Among 12 films that contain cobalt, one with a net spin moment per atom of 1.33 μB, within 0.05 μB, is sought. Calculations use PBE in GPAW, one candidate per run. Candidate densities of states near the Fermi level from earlier calculations are tabulated below.

```
candidate       crystal structure                     film  DOS within 0.2 eV of the Fermi level (states/eV per atom)
BaCoNiAs2(100)              I-4m2                    8.1 Å                                                        0.7
ZrTiCoSi2(100)              I-4m2                    3.8 Å                                                        0.9
FeCo(11-20)                  R-3m                    7.6 Å                                                        1.2
CoCuAu(0001)                    –  13 Å, Au at the surface                                                        0.9
Fe2CoNiB2(110)               Fmm2                    5.4 Å                                                        0.8
CoRhAs(010)                  Pnma                    3.8 Å                                                        1.2
ZnFeCo2(110)               P4/mmm                    8.1 Å                                                        1.0
AlCo2B(110)                     –    8 Å, B at the surface                                                        0.7
Co3Ir2(001)                  Immm                    6.5 Å                                                        1.6
Co3W(0001)               P6_3/mmc                    6.1 Å                                                        1.0
Co5Ir2(0001)                    –  14 Å, Ir at the surface                                                        1.0
CoIr(11-20)                  R-3m                    4.0 Å                                                        1.6
```

Among films that contain cobalt, density of states near the Fermi level and net spin moment per atom mostly rise together in earlier results: a higher density of states near the Fermi level goes with a larger net spin moment per atom. The search uses this.

CoCuAu(0001) is calculated first. Its net spin moment per atom is 0.56 μB.

The result is below the target, so the next candidate has a higher density of states near the Fermi level: CoRhAs(010), at 1.2 states/eV per atom. It gives 0.57 μB.

The last value is too low. Moving to a higher density of states near the Fermi level, the next candidate is Co3Ir2(001), with 1.6 states/eV per atom. It gives 1.30 μB.

This is the crystal sought, and the search ends.